On the pressure required for a given volume per atom in GaInAsN (R3m)

The question addressed here is what pressure gives GaInAsN (R3m) a volume per atom of 18.613 Å³, allowing a deviation of 0.080 Å³. It is answered by calculations with MACE-MPA-0 in MACE. The setting may take the values 0, 2, 4 and 8 GPa and no others.

The first run, at 8 GPa, gives 17.859 Å³. The result up to this point is too low. Given that pressure lowers the volume per atom, the setting 2 GPa is taken next, and it gives 18.996 Å³.

Fitting a straight line to the two most recent points suggests about 4.0 GPa. The closest setting that can be used is 4 GPa, where the result is 18.568 Å³. This result is close enough to the target, within the stated tolerance, and the search ends at this point.

All of the runs discussed so far are collected in the table below, in chronological order.

| pressure (GPa) | volume per atom (Å³) |
|---|---|
| 8 | 17.859 |
| 2 | 18.996 |
| 4 | 18.568 |